### Matching the minimum optical phonon frequency of ScSbTe2Se (single layer) to a target by changing the biaxial strain in its plane

At which biaxial strain in its plane does the minimum optical phonon frequency of ScSbTe2Se (single layer) reach 47.9 cm⁻¹, within 0.7 cm⁻¹? We answer this with r2SCAN calculations in the unnamed code. Calculations can be done at 0, +1, +2 and +4 % only.

A first calculation at +2 % yields 45.3 cm⁻¹.

The result falls short of the target. With one point the direction is unknown, so we try +1 %, which gives 48.1 cm⁻¹. This lies within the tolerance. The search stops here, after two runs.